A crystal with a maximum zone-centre phonon frequency without LO shift of 960 cm⁻¹, to within 30 cm⁻¹, is to be found among 12 crystals of four elements. Each candidate is calculated in turn with PBE in VASP 6.6.1.

Earlier calculations provide the mean nearest-neighbour distance of every candidate. The values are shown below.

| candidate | structure | mean nearest-neighbour distance (Å) |
|---|---|---|
| GaIn4Sb3P2 | R3m | 2.65 |
| AlInAsP | Pmm2 | 2.48 |
| Hf2Si2PI | P4mm | 2.68 |
| V2SiS2N2 | P-6m2 | 2.08 |
| Na2TaSbO6 | R-3 | 2.07 |
| SrTi2PbO6 | I4mm | 2.03 |
| SrY2SnO6 | R32 | 2.11 |
| Tl3AsSe2S | Cm | 2.64 |
| SrHfSb2Te2 | P4mm | 3.08 |
| K3LiCr2O8 | P-3m1 | 1.93 |
| TaSi2BiO8 | I-4m2 | 1.75 |
| Zr4Co4BiSb3 | P-43m | 2.64 |

Among crystals of four elements, a larger mean nearest-neighbour distance has mostly been found together with a lower maximum zone-centre phonon frequency without LO shift in earlier results, and the selection was guided accordingly.

The search begins with Na2TaSbO6, which gives 864 cm⁻¹. With the result too low, SrTi2PbO6 is taken next, as its mean nearest-neighbour distance of 2.03 Å is smaller. It gives 792 cm⁻¹. For SrTi2PbO6, the value moves away from the target, which shows that the mean nearest-neighbour distance is not the only factor. The search is continued nonetheless. A crystal with a smaller mean nearest-neighbour distance is required, as the last value is too low. TaSi2BiO8, whose mean nearest-neighbour distance is 1.75 Å, yields 1020 cm⁻¹. The straight line through the two latest results indicates a mean nearest-neighbour distance of about 1.82 Å. Among those left, K3LiCr2O8, at 1.93 Å, is nearest. It yields 959 cm⁻¹. The target of 960 cm⁻¹ is matched within the tolerance by this crystal, and the search was closed after four runs.